### Adjusting the biaxial strain in the (0001) plane to reach a wanted density in Si3GeSn4 (R3m)

The task is to find the biaxial strain in the (0001) plane that brings the density of Si3GeSn4 (R3m) to 4.667 g/cm³, within 0.006 g/cm³. Each run is a calculation with PET-OMat-S in UPET. The allowed settings are -1, -0.5, 0, +0.5 and +1 %, and no others.

Step 1: run at 0 %. The value is 4.636 g/cm³.
We have a value that is too low. It is known that stretching a crystal usually lowers its density. That points the search toward −1 %. With −1 % we obtain 4.690 g/cm³.
A straight line through the last two runs reaches the target at about −0.57 %. The nearest available setting is −0.5 %. It gives 4.664 g/cm³.
That is close enough to 4.667 g/cm³. No further run is needed.